**A screen of crystals of space group F-43m by elastic constant C11**

This page records a search among 9 crystals of space group F-43m for an elastic constant C11 of 212 GPa (tolerance 8 GPa). Each candidate was calculated individually with r2SCAN as implemented in VASP. The table below gives, for each candidate, the volume per atom obtained in earlier calculations.

```
candidate  volume per atom (Å³)
TiMnIrGe                  13.33
TiAlFeCo                  11.96
ZrMnIrGe                  14.87
MgAl4PbO8                 10.68
Mg4HfSiO8                 10.41
NbAlCuPt                  15.01
SrTiGaIr                  18.06
TaAlCuPt                  14.98
MgTiGaIr                  14.92
```

Within crystals of space group F-43m, the volume per atom and the elastic constant C11 have mostly moved in opposite directions in earlier results, those with a larger volume per atom having a lower elastic constant C11. The next candidate is chosen accordingly.

A first calculation on ZrMnIrGe yields 339 GPa.

The value lies above the target. SrTiGaIr, whose volume per atom is larger at 18.06 Å³, is therefore calculated next and gives 165 GPa.

To raise the result, a candidate with a smaller volume per atom is needed. NbAlCuPt, at 15.01 Å³, gives 207 GPa.

This is the crystal that was looked for, and the search concludes after three runs.